## Identifying a crystal with a given band gap among crystals of space group R3

The aim was to find, among 13 crystals of space group R3, a crystal whose band gap equals 1.8 eV to within 0.2 eV. Each candidate was calculated in turn using PBE in VASP 6.6.1.

For each candidate the mean atomic mass is already available, and the values are listed below.

| candidate | mean atomic mass (u) |
|---|---|
| TiRu2BiO6 | 55 |
| FeCo3Si3Ge | 49 |
| AlB5N6 | 14 |
| Sc2Al3GaIn2O12 | 33 |
| Ti3InO6 | 35 |
| CuAuSn2 | 124 |
| LaYScAlO6 | 40 |
| YAl2GaO6 | 31 |
| TiMn2MoO6 | 35 |
| CaZnSn2O6 | 44 |
| LiSn2SbO6 | 46 |
| Al5InN6 | 28 |
| CaCdSn2O6 | 49 |

Among crystals of space group R3, earlier results show that a higher mean atomic mass generally goes with a smaller band gap. This trend guided the choice of candidates.

AlB5N6 was calculated first, with a band gap of 5.2 eV. To lower the value, a candidate with a higher mean atomic mass was selected. TiRu2BiO6, with 55 u, gave 0.0 eV. Linear estimation from the two most recent results points to a mean atomic mass of about 41 u. Among the remaining crystals, LaYScAlO6, with 40 u, is closest and gave 4.5 eV. The result lies above the target. The next candidate, FeCo3Si3Ge, has a higher mean atomic mass (49 u) and gave 0.0 eV. Since the value was too low, CaZnSn2O6 was calculated next, its mean atomic mass of 44 u being lower. The result was 1.9 eV. As the value lies within the tolerance, this is the crystal sought, found after five runs.